Take LaBiO4 (C2/c). Which thickness of a film with (001) faces gives it a band gap of 1.617 eV, to within 0.020 eV? We'll find out by running r2SCAN in the unnamed code. The choices are 4.1, 6.2, 8.3 and 10.3 Å. Those are the only settings we can run.

At 10.3 Å, the result is 1.126 eV. That's our starting point. Too low at the extreme setting. So we can drop that end and look only the other way. 8.3 Å is next. The result is 1.197 eV.

We're closer, but not there yet. Keep going, to 6.2 Å. That gives 1.244 eV. Good direction. Not enough, though. We push on to 4.1 Å and get 1.609 eV. That is close enough to 1.617 eV. The search is done after four runs.